The pressure at which the maximum zone-centre phonon frequency without LO shift of ZrB2 (P6/mmm) reaches 818.53 cm⁻¹, within 2.00 cm⁻¹, is sought by calculations with PBEsol in VASP 6.6.1. No settings other than 0, 2.5, 5, 7.5 and 10 GPa were considered in the runs.

Starting at 0 GPa, a value of 787.47 cm⁻¹ is obtained. The first run was made at the extreme setting and gave a value that is too low, so only settings on one side remain. The next run, at 2.5 GPa, gives 798.42 cm⁻¹. A straight line through the last two runs reaches the target at about 7.1 GPa. The nearest available setting, 7.5 GPa, gives 819.52 cm⁻¹. This is within the tolerance, and the search is ended.